Which of the 12 crystals of space group Imma that contain oxygen reaches a band gap of 2.596 eV, within 0.200 eV, follows from calculations with r2SCAN in GPAW, run for one candidate at a time. The following table gives the formation energy of each candidate from earlier calculations.

\begin{tabular}{lr}
\hline
candidate & formation energy (eV/atom) \\
\hline
ScAlO3 & -3.471 \\
WMoO6 & -2.180 \\
WMoS3O & -0.762 \\
ZnCdSiO4 & -1.972 \\
TiSnO3 & -2.350 \\
YAlO3 & -3.603 \\
AlInO3 & -2.465 \\
InCuSnO4 & -1.339 \\
AlBiO3 & -2.205 \\
SrSnO3 & -2.483 \\
CrWO6 & -1.811 \\
AlInCdO4 & -2.144 \\
\hline
\end{tabular}

Among crystals of space group Imma that contain oxygen, a higher formation energy mostly goes with a smaller band gap, according to earlier results. The search uses this to choose candidates.

1. Starting with AlBiO3, the search obtains 1.919 eV.
2. The value is too low, so SrSnO3, with a lower formation energy of −2.483 eV/atom, comes next and gives 2.539 eV.

This crystal meets the target of 2.596 eV, so no further candidate follows.